Finding the biaxial strain in the (001) plane that gives GaCuTe2 (I-42d) a target mean nearest-neighbour distance

For GaCuTe2 (I-42d), we seek the biaxial strain in the (001) plane at which the mean nearest-neighbour distance equals 2.5701 Å within 0.0010 Å, using r2SCAN+D3(BJ)-ATM calculations in the unnamed code. For reference, the available settings are -1.6, -0.8, 0, +0.8 and +1.6 %, and no others.

A first run is made at -1.6 %. The result is 2.5638 Å. The value so far is too low. Since stretching a crystal usually moves its atoms apart, the next run moves to -0.8 %, which gives 2.5703 Å. With this, the target of 2.5701 Å is reached within the tolerance, and no further runs are needed.